This entry records a search for the biaxial strain in the (110) plane at which In (I4/mmm) attains a product of resistivity and mean free path of 7.030 ×10⁻¹⁶ Ω m² to within 0.010 ×10⁻¹⁶ Ω m², using PBE in FLEUR MaX-R8.1. Before these calculations, each structure was relaxed with PBEsol. For this question the available runs cover 0, +0.5, +1 and +1.5 % only.

A first calculation at 0 % returns 6.920 ×10⁻¹⁶ Ω m². The opening run sat at the end of the available range and fell short of the target. Only one direction is left to try, so +0.5 % follows, with a result of 7.031 ×10⁻¹⁶ Ω m². The result lies within the allowed deviation from the target, so the search ends after two runs.